## C (P6_3/mmc): the biaxial strain in the (0001) plane required for a prescribed density

We sought the biaxial strain in the (0001) plane at which the density of C (P6_3/mmc) reaches 3.56 g/cm³, within 0.01 g/cm³, using non-SCC DFTB calculations in DFTB+ 25.1. Runs can be carried out only at -0.8, 0, +0.8 and +1.6 %, with no intermediate settings.

Starting at 0 %, we obtain 3.50 g/cm³. So far the value is too low. It is known that stretching a crystal usually lowers its density, and the search therefore continues with -0.8 %, for which we obtain 3.56 g/cm³. This value is within the tolerance, so the search ends after two runs.